This section describes a search for the share of Cd replaced by Be that brings the density of CdTe (zinc blende) to 6.099 g/cm³, within a tolerance of 0.030 g/cm³. All runs used LDA in Quantum ESPRESSO 7.5. Runs could be performed only at 0, 25, 75 and 100 %.

The search begins at 75 %, with a result of 5.574 g/cm³. This falls short of the target. A second run, at 0 %, is needed to see which way the value moves, and it gives 6.081 g/cm³. The result falls within the tolerance, which completes the search after two runs.